We look for the strain along [11-20] under uniaxial stress at which Al4Se3S (P3m1) has a transverse strain of -0.17 %, within 0.02 %, using PBE+D3(BJ) calculations in CP2K. Calculations are available only at the following settings: -1, -0.5, +0.5 and +1 %.

We start at +0.5 % and obtain -0.14 %. The value so far is too high. Since a crystal that is stretched in one direction usually shrinks across it, the next run moves to +1 %, which gives -0.23 %. The search ends without a match. Settings +0.5 % and +1 % are neighbours, and their results enclose the target of -0.17 %, yet both miss the tolerance. Closest is +0.5 % at -0.14 %. Linear interpolation places the target near +0.67 %.